The aim is to find the biaxial strain in the (001) plane at which the mean nearest-neighbour distance of Ta (bcc) reaches 2.8903 Å, within 0.0020 Å. This is determined by calculations with PBE in VASP. The setting can take only the values -2, -1, 0, +1 and +2 %, and no others are available for calculation.

The first run, at 0 %, gives 2.8741 Å.

At this stage the result was too low. It is known that stretching a crystal usually moves its atoms apart. Accordingly, the search moved to +1 %, where the calculated value was 2.8824 Å.

A linear estimate from the last two runs places the target near +2.0 %. The closest available setting is +2 %, which gives 2.8914 Å.

As this is within the tolerance of the target value, no further runs were made. The search required three runs.